**Finding a crystal with the right surface energy among films with (110) faces**

The task is to find, among 15 films with (110) faces, a crystal with a surface energy of 1.0 J/m², to within 0.1 J/m², calculating one candidate at a time with LDA in CP2K. To start with, this is the mean nearest-neighbour distance of each candidate from earlier calculations:

```
candidate	crystal structure	film	mean nearest-neighbour distance (Å)
CdAg(110)	CsCl type	11.7 Å	2.8332
AlN(110)	zinc blende	7.8 Å	1.8223
Si2Sn(110)	I4_1/amd	3.5 Å	2.3965
AlCo(110)	CsCl type	12.0 Å	2.3839
Na2Se(110)	antifluorite	9.7 Å	2.8258
CoNiMo2(110)	Pmmm	6.5 Å	2.5197
InN(110)	zinc blende	3.6 Å	2.0420
AlAgSe2(110)	I-42d	10.4 Å	2.4020
MgIn(110)	P4/mmm	11.6 Å	3.1276
V2CN(110)	P4/mmm	6.2 Å	1.9663
AlSb(110)	Cmcm	16.7 Å	2.7179
ZnO(110)	zinc blende	8.0 Å	1.9013
ZrSiGe(110)	F222	6.6 Å	2.5622
CdSe(110)	zinc blende	6.5 Å	2.5766
InAs(110)	zinc blende	8.6 Å	2.6026
```

Among earlier results for films with (110) faces, those with a larger mean nearest-neighbour distance mostly have a lower surface energy, so that is what guides the choice here. The first calculation is for ZrSiGe(110), and the result is 2.1 J/m². The value lies above the target. A crystal with a larger mean nearest-neighbour distance should help, so MgIn(110) (3.1276 Å) is next, giving 0.7 J/m². The value is too low. The next choice is therefore CdAg(110), which has a smaller mean nearest-neighbour distance of 2.8332 Å, and its result is 1.0 J/m². That matches the target of 1.0 J/m², so this is the crystal the search was after.